Locating the share of Ga replaced by In at which GaAlN2 (P3m1) reaches a target band gap

Target: a band gap of 3.75 eV for GaAlN2 (P3m1), within 0.20 eV. Variable: share of Ga replaced by In. Method: HSE06 in VASP. The calculations use structures relaxed earlier with r2SCAN. Runs are available only at 0, 25, 50, 75 and 100 %.

The first run, at 50 %, gives 2.69 eV. Below target, direction not yet known. A second run at 25 % yields 3.13 eV. The value moved toward the target without reaching it, so the next run goes further, to 0 %. It gives 4.10 eV. The search ends without a match. Settings 0 % and 25 % are adjacent and bracket the target of 3.75 eV. Neither result is within tolerance. Closest: 0 %, with 4.10 eV. A straight line between them gives about 9 %.